**Searching over the strain along [110] under uniaxial stress for a wanted volume per atom of BaSr2Sn3O9 (P4/mmm)**

Which strain along [110] under uniaxial stress gives BaSr2Sn3O9 (P4/mmm) a volume per atom of 13.680 Å³? A result within 0.009 Å³ counts as a hit. Runs are made with r2SCAN in VASP. Settings in between cannot be run. The allowed settings are 0, +0.8, +1.6 and +2.4 %.

We start at +1.6 %. The result is 13.793 Å³.

The last result was too high. The next step follows from the fact that stretching a crystal usually gives it more volume. We therefore try +0.8 %. The run gives 13.736 Å³.

By a straight line through the last two points, the target lies at about +0.01 %. We run at 0 %, the nearest setting. This gives 13.680 Å³.

The tolerance is met. The search took three runs in total.

The following table summarizes each run from the steps above. Rows appear in the order of the calculations.

```
strain (%)  volume per atom (Å³)
1.6                       13.793
0.8                       13.736
0                         13.680
```